**Screening crystals of space group P6_3/mmc for a target formation energy**

This section follows a search through 8 crystals of space group P6_3/mmc for a formation energy of -2.876 eV/atom, with a tolerance of 0.100 eV/atom, where each candidate was calculated in turn with PBE+U in VASP.

Known values of the mean atomic mass for all candidates are collected in the following table.

| candidate | mean atomic mass (u) |
|---|---|
| CrGaHg4O7 | 80 |
| GdHfMn4 | 93 |
| Gd3NiPt6C2 | 144 |
| Rb3Fe2F9 | 39 |
| Cs3ZnFe2F9 | 50 |
| Zn4FeRhO7 | 41 |
| EuNi9As5 | 70 |
| Gd2RhSi3 | 84 |

The choice of candidates was guided by a trend seen earlier for crystals of space group P6_3/mmc: where the mean atomic mass is higher, the formation energy is mostly higher as well.

The search begins with CrGaHg4O7, which gives a formation energy of -1.083 eV/atom.

To bring the value down, the search moves to a lower mean atomic mass and takes Rb3Fe2F9 (39 u), which gives -2.886 eV/atom.

This crystal meets the target within the tolerance and ends the search.